### Which of the crystals that contain oxygen has the wanted density

Among 8 crystals that contain oxygen, we look for a density of 6.7 g/cm³ within 0.1 g/cm³. Candidates are run one after another, with PBEsol in VASP.

The table lists the known mean atomic mass of every candidate.

```
candidate,mean atomic mass (u)
BaTaAsO2 (P4/mmm),85
ZnWO3 (R-3c),59
AlBiO4 (P6_3mc),50
TiAl2PbO6 (I-42m),41
Nd2HgSiO6 (P4/mmm),61
Ba3Ta2NiO9 (P-3m1),65
NaTaO3 (R-3c),50
AlGaCu2O4 (P312),36
```

We use a trend from earlier results for crystals that contain oxygen: where the mean atomic mass is higher, the density is mostly higher.

The first candidate is NaTaO3. Its density comes out as 7.0 g/cm³. Above target. TiAl2PbO6 has a lower mean atomic mass, 41 u, and gives 6.7 g/cm³. This crystal fits, and the search is done after two runs.